Matching a target electron affinity within films with (110) faces

Which of 10 films with (110) faces reaches an electron affinity of 5.09 eV within 0.10 eV? We answer this by calculating each candidate in turn with PBE+D3(BJ) in VASP 6.6.1. A relaxation with PBEsol precedes these calculations and fixes the structures. From earlier calculations, the band gap of each candidate is known:

```
candidate      crystal structure                     film  band gap (eV)
CsI(110)               CsCl type                   15.9 Å            3.5
KHS(110)                  P2_1/m                    9.5 Å            3.2
BP(110)              zinc blende                    9.6 Å            0.5
In2SbAs(110)                   –   9 Å, Sb at the surface            0.7
Na3Ag2I5(110)                  –  11 Å, Ag at the surface            1.8
MgZnO2(110)               P4/mmm                   10.6 Å            1.3
GaAs(110)            zinc blende                    8.0 Å            1.0
Sn2SeS3(110)                Imm2                   10.5 Å            0.7
GeSn(110)            zinc blende          8.6 Å, H-capped            0.7
In2AsP(110)                    –    9 Å, P at the surface            0.9
```

Among films with (110) faces, a larger band gap mostly goes with a smaller electron affinity, according to earlier results. The search uses this to pick the next candidate.

1. We begin with Na3Ag2I5(110), which gives 4.41 eV.
2. Too low. The next candidate, MgZnO2(110), has a smaller band gap (1.3 eV) and yields 3.16 eV.
3. Contrary to the rule of thumb, MgZnO2(110) takes the value further from the target. The band gap alone does not decide the outcome, and we continue. Since the value lies below the target, we choose a smaller band gap and calculate BP(110) (0.5 eV), which gives 5.08 eV.

This crystal is the one the search looks for, so it ends here.